Target: a minimum direct gap of 1.26 eV, within 0.09 eV, among 8 crystals of space group Pmm2. Method: PBEsol in GPAW, one candidate per run. The volume per atom of each candidate is known from earlier calculations and is listed in the table below.

\begin{tabular}{lr}
\hline
candidate & volume per atom (Å³) \\
\hline
Zr3TiSe8 & 25.600 \\
Mg2Cd2Te3S & 30.738 \\
Al3Ga3As2P4 & 21.353 \\
Zr3TiS8 & 22.976 \\
BaSrTiSnO6 & 13.039 \\
Zr3TiO8 & 10.738 \\
SrTiSeO2 & 17.419 \\
Si7Ge5 & 21.212 \\
\hline
\end{tabular}

The choice of candidates is guided by a trend seen in earlier results for crystals of space group Pmm2: where the volume per atom is larger, the minimum direct gap is mostly smaller.

The first run is for Zr3TiO8 and gives 2.86 eV.

The value is too high, so the search turns to a larger volume per atom: Si7Ge5, at 21.212 Å³, gives 0.39 eV.

Joining the last two results by a straight line gives a volume per atom of roughly 17.523 Å³ for the target. The nearest candidate left is SrTiSeO2 (17.419 Å³), and it gives 1.20 eV.

This value satisfies the tolerance, and the search among the crystals stops with this one.